At which share of In replaced by Pb does the distance to the site's neighbours of InS (Pnnm) come to 2.612 Å, within 0.010 Å? This is determined by calculations with r2SCAN+rVV10 in the unnamed code. The search is confined to 0, 6.25, 12.5 and 25 %, since runs are possible at these settings only.

The initial calculation is made at 6.25 % and returns 2.794 Å. Above target. A run at 25 % is added to determine the direction and returns 2.845 Å.

The value moved away from the target, so 0 %, on the opposite side, is run next. Result: 2.610 Å. This is within tolerance of the target, and the search ends. Interpolation gives approximately 0.07 % for an exact value of 2.612 Å.